Protocol: finding a chosen formation energy within a set of crystals that contain mercury

This experiment searches 13 crystals that contain mercury for a formation energy of -0.50 eV/atom, allowing 0.02 eV/atom either way. Each candidate is calculated separately with r2SCAN, using GPAW. The following table lists the candidates with their mean atomic mass, which is known beforehand.

```
candidate       structure  mean atomic mass (u)
Cu2HgGeTe4           Aem2                 113.8
GaCuHg2Se3S            Cc                 100.4
ZnHg5Te6             P31m                 152.8
Mg2ZnCd2Hg3Te8         Cm                 122.6
HgPb2S3              Immm                 118.5
Ba2HgGeO5            Pmm2                  69.8
Mg2HgC3N6            C2/m                  30.8
Cd4HgTe5             Imm2                 128.8
Hg3PbTe4            P-43m                 164.9
Zn2Hg3Te5            Imm2                 137.1
Zn5Hg3SeS7           P3m1                  77.0
Cu2HgI4             I-42m                 119.3
Zn3CdHg2S6             P1                  75.2
```

In earlier results for crystals that contain mercury, those with a higher mean atomic mass mostly also had a higher formation energy. This trend is used to decide which candidate to try next.

1. Starting with Cu2HgI4, the calculated formation energy is -0.43 eV/atom.
2. Because the last result exceeds the target, HgPb2S3 is taken next for its lower mean atomic mass of 118.5 u. Its result is -0.48 eV/atom.

This crystal is the one that was looked for, so the search ends here.